The question was which of 9 crystals of space group I-4 had a basal-plane lattice thermal conductivity at 300 K of 69.8 W/(m K), within 0.8 W/(m K). It was answered by PBEsol calculations in VASP, one candidate after another.

Before the search, the Debye temperature of each candidate was already known from earlier calculations:

| candidate | elastic Debye temperature (K) |
|---|---|
| BNO4 | 924.97 |
| LiBePS4 | 374.32 |
| ZnAgPS4 | 262.65 |
| BeSO4 | 526.67 |
| AlAsO4 | 323.16 |
| BPS4 | 415.42 |
| Hg2GeSnAs4 | 215.36 |
| YAl2InN4 | 483.58 |
| Al2CdSe4 | 237.97 |

In earlier results for crystals of space group I-4, those with a higher Debye temperature mostly also had a higher basal-plane lattice thermal conductivity at 300 K, and this trend guided the search.

1. The search started from Hg2GeSnAs4, which gave 1.5 W/(m K).
2. The value fell short of the target, so the search moved to a higher Debye temperature, taking BeSO4 (526.67 K). It gave 15.2 W/(m K).
3. To raise the value, a higher Debye temperature was needed. BNO4, with a Debye temperature of 924.97 K, came next and gave 69.7 W/(m K).

This was the crystal that had been looked for, and the search ended after three runs.